## Finding the share of Zn replaced by Cd that gives MgZnSeS (P3m1) a set Debye temperature

r2SCAN+D3(BJ)-ATM calculations in the unnamed plane-wave code are used to find the share of Zn replaced by Cd at which MgZnSeS (P3m1) has a Debye temperature of 294.9 K, to within 3.0 K. Only the settings 0, 33.3, 66.7 and 100 % are open for runs.

Initial setting 33.3 % gives 275.1 K. This is too low, but one point gives no direction. Trying 0 %, which gives 296.4 K. That is near enough to 294.9 K, so the search ends after two runs.